Which biaxial strain in its plane gives Ti2Se3S (single layer) the wanted film height

The target is a film height of 3.23 Å for Ti2Se3S (single layer), within 0.01 Å, and the setting to find is the biaxial strain in its plane. The runs used r2SCAN in GPAW. We can only run the calculations at 0, +1.5, +3 and +4.5 %.

The first run, at 0 %, gives 3.27 Å. With the first run at the limit of the range giving a value that was too high, every remaining setting lies on one side of it. Next in line was +3 %, which gave 3.21 Å. Drawing a straight line through the last two results puts the target near +2.0 %. I ran the nearest setting, +1.5 %, and got 3.23 Å. That is close enough to 3.23 Å, so no further runs are needed.